The goal was to identify which of 8 crystals that contain tin has a mean nearest-neighbour distance of 2.359 Å to within 0.040 Å. For this purpose, the mean nearest-neighbour distance was calculated with PET-OMAD-S in UPET, one candidate after another. For all candidates, the mean atomic mass is available in advance and is summarized below.

```
candidate           mean atomic mass (u)
Li4Cd2GeSnS8 (Pm)                  43.77
Cu2ZnSnSe4 (I-42m)                 78.38
GeSn3C2 (I-4m2)                    75.46
Mg3SnTe2Se2 (Pmmm)                 75.60
SnC7 (P-43m)                       25.35
Sn6Te5Se (P2/m)                   119.10
Li2MoSnO6 (R3)                     32.45
Ti6ZnSn (P-6m2)                    58.91
```

Earlier results for crystals that contain tin link a higher mean atomic mass to a larger mean nearest-neighbour distance in most cases, and this tendency served as a guide in choosing among them.

For the first candidate, Li2MoSnO6, we obtain a mean nearest-neighbour distance of 1.932 Å. This is below the target, so we turned to a crystal with a higher mean atomic mass, namely Ti6ZnSn (58.91 u), which gives 2.842 Å. Going by a linear estimate through the last two results, the target lies at a mean atomic mass near 44.87 u. Among the remaining crystals, Li4Cd2GeSnS8 is closest with 43.77 u, and it gives 2.354 Å. This candidate is accordingly the crystal in question, which brought the search to an end.